Determination of the strain along [0001] under uniaxial stress that gives MgSn3 (P6_3/mmc) the required volume per atom

At which strain along [0001] under uniaxial stress does MgSn3 (P6_3/mmc) attain a volume per atom of 25.411 Å³, within a tolerance of 0.008 Å³? Calculations with PET-MAD-S 1.6 in UPET are used to answer this. The set of admissible settings is restricted to -1, -0.5, 0, +0.5 and +1 %.

Starting at −1 %, the value obtained is 25.380 Å³. At this stage the result is too low. It is known that stretching a crystal usually gives it more volume. The search therefore moves to −0.5 %, where the calculated value is 25.413 Å³.

The deviation from 25.411 Å³ is within the tolerance. The search is therefore complete after two runs. From the runs on either side, the setting that gives exactly 25.411 Å³ is estimated by interpolation to be about −0.530 %.